Finding the biaxial strain in the (0001) plane that gives Ga2O3 (R-3c) a chosen density

Here we search for one setting. What biaxial strain in the (0001) plane brings the density of Ga2O3 (R-3c) to 6.308 g/cm³? We accept any result within 0.010 g/cm³. The runs use MACE with MACE-MPA-0. We can only run the calculation at a fixed set of settings. These are -1.6, -0.8, 0, +0.8 and +1.6 %.

We start at 0 %. The result is 6.250 g/cm³.

Physics tells us that stretching a crystal usually lowers its density. The value is too low, so we step to -0.8 %. The result is 6.313 g/cm³. That meets the tolerance. No further runs are needed.